Among 12 point defects in crystals that contain molybdenum, a crystal is sought with a change in volume per atom of -1.3 %, within a tolerance of 0.2 %. The change in volume per atom of each candidate is calculated in turn with PBE+D3(BJ), using VASP.

For each candidate, the distance to the site's neighbours has been determined in earlier calculations. These values are collected below.

```
candidate  crystal structure                                                               defect  mean distance to neighbours (Å)
WMoSeS3                 P3m1                                            P-doped, cell of 24 atoms                            2.407
WMoTe2S2                P3m1                                                             8.33% Br                            2.651
NbMoSe4                P-6m2                                           Te-doped, cell of 24 atoms                            2.769
WMoSe4                 P-6m2  P-doped, −1.6% biaxial strain in the (0001) plane, cell of 24 atoms                            2.395
CdMoTeO6             P-42_1m                                           Al-doped, cell of 36 atoms                            1.840
TaMoTeS3                P3m1                                           Bi-doped, cell of 24 atoms                            2.693
NbMo3S8                 Imm2                                                              12.5% N                            1.999
W3MoSe4S4               P3m1                                           As-doped, cell of 36 atoms                            2.538
Mo4Se7S                 P3m1                                                             8.33% Sb                            2.670
TaReMo2S8               Imm2                                                             6.25% Sb                            2.768
WMoO4                  P-6m2                                           Bi-doped, cell of 24 atoms                            2.291
Mo4Se3S5                P3m1                                           Bi-doped, cell of 36 atoms                            2.753
```

Earlier results for point defects in crystals that contain molybdenum show that those with a larger distance to the site's neighbours mostly have a larger change in volume per atom, and this guides the choice of candidates.

The first calculation, for Te-doped NbMoSe4, gives a change in volume per atom of 1.6 %. The result lies above the target. A candidate with a smaller distance to the site's neighbours is therefore selected, namely P-doped WMoSeS3, at 2.407 Å, and its calculation yields -1.4 %. This identifies the crystal sought, and the search concludes after two runs.